On the share of Si replaced by Pb required for a given gap between filled and empty levels of Si3N4 (P6_3/m)

This section seeks the share of Si replaced by Pb that brings the gap between filled and empty levels of Si3N4 (P6_3/m) to 2.3 eV within 0.2 eV, using a series of AK13 calculations in VASP 6.6.1. These calculations start from structures that had already been relaxed with HSE06. The set of settings at which calculations were possible is limited to 0, 4.17, 8.33 and 16.67 %.

A first run is made at 0 %, giving 5.5 eV.

A value that is too high at an extreme setting leaves only one direction open. Accordingly, 8.33 % was examined next, and it gave 3.2 eV.

The value approached the target without reaching it, so the setting is taken further, to 16.67 %, where the result is 2.3 eV.

Since this agrees with the target of 2.3 eV to within the tolerance, the search concludes after three runs.